Screening crystals of space group Pnma that contain oxygen for a target density

Calculations with SevenNet-l3i5 in SevenNet 0.13.0 were run on one candidate at a time to find which of 11 crystals of space group Pnma that contain oxygen had a density of 3.1 g/cm³, within 0.1 g/cm³.

Each candidate is listed below with its mean atomic mass, which was known before the search.

| candidate | mean atomic mass (u) |
|---|---|
| LuGaO3 | 59 |
| HfSeO5 | 48 |
| HfSO5 | 42 |
| SrSnO3 | 51 |
| Ti2O3 | 29 |
| CaZrO3 | 36 |
| WSbO5 | 55 |
| TiSO5 | 23 |
| LaBO3 | 40 |
| SnSeO5 | 40 |
| LaTiO3 | 47 |

Earlier results for crystals of space group Pnma that contain oxygen showed that those with a higher mean atomic mass mostly had a higher density. This guided the choice of candidates.

1. The first calculation, for SrSnO3, gave 6.1 g/cm³.
2. To bring the value down toward the target, Ti2O3 was taken next for its lower mean atomic mass of 29 u. The result was 5.2 g/cm³.
3. Since the last result exceeded the target, TiSO5 was tried next, as its mean atomic mass of 23 u was lower. It gave 2.7 g/cm³.

The search ended without a match. Based on the results so far and the rule that guided the search, the wanted crystal was expected to have a mean atomic mass between 23 u and 29 u, but none of the untried candidates fell in that range. The closest result was that of TiSO5, at 2.7 g/cm³.